Our target is a volume per atom of 13.058 Å³ for Ru4Si3Ge (R3), with a tolerance of 0.030 Å³. The quantity to vary is the biaxial strain in the (0001) plane. Calculations are done with PET-OMAD-S in UPET. Runs are possible only at the settings -2, -1, 0, +1 and +2 %.

Start with a run at -1 %. This gives 12.998 Å³. Physics helps here: stretching a crystal usually gives it more volume. The current value is too low. So we move to 0 %. Its result is 13.169 Å³. No available setting meets the tolerance. The target 13.058 Å³ falls between the results for -1 % and 0 %, which are neighbours. We report -1 % as the closest, giving 12.998 Å³. Linear interpolation puts the target near -0.6 %.